It is to be determined at which thickness of a film with (010) faces the ionisation energy of ZnCdSe2 (Cm) is 5.900 eV, with a tolerance of 0.010 eV. PBE calculations in VASP 6.6.1 are used for this. Relaxation of the crystal structures was carried out earlier with PBEsol. For this question, results can be obtained at 4.1, 6.2, 8.3 and 10.3 Å only.

A first run was made at 10.3 Å, giving 5.689 eV. As the value from the first run, made at the edge of the available settings, was too low, only settings on one side are left to be considered. The run with 6.2 Å gives 5.779 eV. Since the last step moved in the right direction but fell short, a run further on, at 4.1 Å, was made and gave 5.902 eV. This agrees with the target of 5.900 eV within the tolerance. The search is therefore completed, after three runs.